The task is to locate the biaxial strain in the (001) plane at which Ni3Sn2Sb2 (Cm) reaches a volume per atom of 18.315 Å³, with a tolerance of 0.020 Å³. Calculations were done with PET-OMat-S in UPET. Runs are available only at -2.4, -1.6, -0.8 and 0 %.

The first run, at 0 %, gives 18.467 Å³. The value so far is too high. Since stretching a crystal usually gives it more volume, the next run moves to -1.6 %, which gives 18.181 Å³.

From the last two points, a linear estimate places the target at about -0.85 %. The run at -0.8 %, the closest setting, returns 18.323 Å³. This lies within tolerance of the target of 18.315 Å³, and the search ends after three runs.